This search targets a phonon-limited hole mobility at 300 K along the stress of 636 cm²/(V s) (within 50 cm²/(V s)) for Be2C (antifluorite), varying the strain along [111] under uniaxial stress. All runs use PBEsol in Quantum ESPRESSO. For the mobility, the bands were fitted to HSE06 in VASP, and the electron–phonon couplings come from a GGA in Quantum ESPRESSO. Runs can be performed at -0.8, 0, +0.8 and +1.6 %, but not at any intermediate setting.

The first calculation, at 0 %, yields 899 cm²/(V s).

This is too high, and one run does not show which way to go, so we try +0.8 %, which gives 633 cm²/(V s). That result meets the target of 636 cm²/(V s) within the tolerance, and we stop after two runs.